The aim is to find which of 14 crystals that contain zirconium has a shortest interatomic distance of 2.27 Å, within 0.03 Å. The shortest interatomic distance is calculated for one candidate at a time with PBEsol in the unnamed code.

The candidates and their known mean atomic masses are listed in the table.

```
candidate,structure,mean atomic mass (u)
ZrSiO4,I4_1/amd,30.55
ZrS2,fluorite,51.78
Zr2InN,P6_3/mmc,77.82
HfZrFe4,F-43m,82.18
Zr3N4,R-3m,47.10
ZrSe2,fluorite,83.06
ZrCu5,F-43m,68.16
SrZrO3,Imma,45.37
ZrN,rock salt,52.62
ZrO2,anatase,41.07
ZrSi,Cmcm,59.65
Sr3Zr2O7,I4/mmm,46.44
ZrS2,CdI2 type,51.78
ZrSi,rock salt,59.65
```

The choice was guided by earlier results for crystals that contain zirconium, among which those with a higher mean atomic mass mostly also have a larger shortest interatomic distance. The first calculation, for HfZrFe4, gives 2.44 Å. The value lies above the target. The next candidate, Zr2InN, has a lower mean atomic mass of 77.82 u and gives 2.25 Å. This is within the tolerance, and the search ended after two runs with this crystal.